### A chosen density for Zr3HfN4 (P-6m2), reached by varying the biaxial strain in the (0001) plane

The target for Zr3HfN4 (P-6m2) is a density of 8.855 g/cm³, within 0.010 g/cm³. The setting to find is the biaxial strain in the (0001) plane, and PET-OMat-S calculations in UPET are used for it. Only a fixed set of settings can be run here: -2.25, -1.5, -0.75 and 0 %.

Run one is at 0 % and yields 8.758 g/cm³. The value so far is too low. Since stretching a crystal usually lowers its density, the next setting to try is -1.5 %. It gives 8.959 g/cm³. The last two runs, joined by a straight line, point to about -0.72 %. So the next run is at -0.75 %, the nearest setting available, and it gives 8.858 g/cm³. This meets the target, and we stop.